### Finding a target electronic permittivity among crystals of three elements

We look for an electronic permittivity of 5.490, within 0.200, among 12 crystals of three elements. Each candidate is calculated in turn with PBE in Quantum ESPRESSO 7.5.

Here are the band gaps of all candidates, taken from earlier calculations.

```
candidate     structure  band gap (eV)
SnCO4               I-4            2.6
CsAgF2           P4/mmm            1.6
TaFeSb     half-Heusler            0.9
CsNaS            P4/nmm            2.4
Mg2TeSe           P-4m2            1.9
Si3SnC4           P-43m            1.8
Al3InN4            P3m1            1.3
Ca3CdF8           Pm-3m            4.9
Mg3Se2S            P3m1            2.6
Si5PbC6            P31m            2.0
Y2SeO2            P-3m1            2.2
HfSn3O8            Cmmm            1.6
```

In previous results for crystals of three elements, the electronic permittivity is mostly lower when the band gap is larger. That trend guides which candidate to try.

The first candidate is HfSn3O8, with an electronic permittivity of 4.665.

Too low, so a smaller band gap is wanted next. Al3InN4, with 1.3 eV, gives 5.394.

That matches the target 5.490 within the tolerance, and the search ends after two runs.